This search asks which strain along [010] under uniaxial stress gives SiC (Imm2) a band gap of 0.32 eV, within 0.01 eV. The calculations are done with LDA in SIESTA. Runs can be done at -1.5, -0.75, 0, +0.75 and +1.5 %, but not at any setting in between or beyond.

We start at 0 % and get 0.27 eV.

That is too low, and one run does not show which way to go, so a second run is made at -1.5 %. It gives 0.32 eV. That is close enough to the target of 0.32 eV, so the search ends after two runs.